Calculations with CHGNet 0.3.0 in the chgnet package are used to determine the pressure at which the volume per atom of Rb2Se (antifluorite) comes to 44.362 Å³, within a tolerance of 0.300 Å³. A run is possible at each of 0, 1, 2 and 4 GPa, and these are the only settings we can use.

Starting at 1 GPa, we obtain 41.863 Å³.

The result up to this point is too low. It is known that pressure lowers the volume per atom, so the setting has to be shifted accordingly, and with 0 GPa the calculation gives 44.358 Å³.

With this result inside the tolerance, the search stops, having taken two runs in total.